### In2CS (R3m): finding the share of In replaced by Hg that gives the wanted lattice parameter c

At what share of In replaced by Hg does the lattice parameter c of In2CS (R3m) reach 20.11 Å, within 0.02 Å? We answer this with PET-OMat-S calculations in UPET 0.3.1. Only a fixed set of settings can be run: 0, 7.14, 12.5 and 25 %.

We start at 25 %. The result is 20.47 Å.

Since the first setting was at the end of the list and gave a value that is too high, the remaining settings all lie on one side. We take 12.5 %. The result is 20.18 Å.

The linear estimate from the last two runs is about 9.5 %. The nearest setting is 7.14 %. There we get 20.12 Å.

Good, that is within the tolerance. No more runs are needed.